The goal is to find, among 10 films with (111) faces, one with a maximum atomic spin moment of 2.88 μB to within 0.09 μB. We compute the maximum atomic spin moment candidate by candidate, using PBEsol in FLEUR MaX-R8.1. These calculations start from structures relaxed earlier with another method, namely PBE. Here is the density of states near the Fermi level for every candidate, taken from earlier calculations:

| candidate | crystal structure | film | DOS within 0.2 eV of the Fermi level (states/eV per atom) |
|---|---|---|---|
| Co3Ru2(111) | – | 10 Å, Ru at the surface | 1.40 |
| Ni3Au3Pd2(111) | – | 8 Å, Au at the surface | 1.25 |
| Co3Ni3Pd2(111) | – | 8 Å, Co at the surface | 1.30 |
| Ni2Pd(111) | – | 12 Å, Pd at the surface | 1.52 |
| Ni3Cu3Pd2(111) | – | 8 Å, Cu at the surface | 1.27 |
| PtRh(111) | – | 9 Å, Rh at the surface | 2.08 |
| FeNi3(111) | Cu3Au type | 4.1 Å | 1.24 |
| MnNi3(111) | Cu3Au type | 8.2 Å | 1.14 |
| Fe3Pt(111) | – | 9 Å, Fe at the surface | 1.22 |
| FeNi2(111) | – | 12 Å, Fe at the surface | 1.47 |

Going by earlier results for films with (111) faces, those whose density of states near the Fermi level is higher mostly have a maximum atomic spin moment that is smaller. That steers the next pick. Our first calculation is for FeNi2(111), which comes to 2.58 μB. The result lies below the target. The next candidate therefore has a lower density of states near the Fermi level, namely Co3Ru2(111) at 1.40 states/eV per atom, and gives 1.60 μB. That didn't go as expected. With Co3Ru2(111) we landed further from the target, so clearly the density of states near the Fermi level isn't all that matters. As the last result was too low, the search moved to a lower density of states near the Fermi level and took MnNi3(111) (1.14 states/eV per atom), giving 3.56 μB. The result exceeds the target, and the search turns to a higher density of states near the Fermi level. The choice is Co3Ni3Pd2(111), at 1.30 states/eV per atom, which yields 1.94 μB. Drawing a straight line through these two points, the target falls near a density of states near the Fermi level of 1.21 states/eV per atom. Closest among the remaining crystals is Fe3Pt(111) (1.22 states/eV per atom), which gives 2.88 μB. Here we have it: this crystal is the one we wanted.